Using PET-OMAD-S in UPET 0.3.1, I look for the strain along [0001] under uniaxial stress at which ZnSiN2 (P3m1) reaches a volume per atom of 10.52 Å³, within 0.01 Å³. The settings I can compute are limited to -1, -0.5, 0, +0.5 and +1 %.

I start at 0 % and obtain 10.46 Å³. My current result is too low, and stretching a crystal usually gives it more volume. I therefore chose +1 % and obtained 10.52 Å³. That is within the tolerance, so the search ends here.